Setting the band gap of CdTe (wurtzite) by means of thickness of a film with (10-10) faces

The target is a band gap of 1.9 eV for CdTe (wurtzite), with a tolerance of 0.1 eV. The setting varied is the thickness of a film with (10-10) faces. Each run uses PW91 in GPAW 26.7.0. The structures used here come from an earlier relaxation with PBE. Calculations are available only at 4, 8.1, 12.1 and 16.1 Å.

The search starts at 12.1 Å. The result is 1.2 eV. The value so far is below the target. The direction of change is not yet known. A second run at 8.1 Å gives 1.4 eV. The direction is right, the step too short. The next setting is 4 Å. It yields 1.9 eV. This is within the tolerance. The search ends here.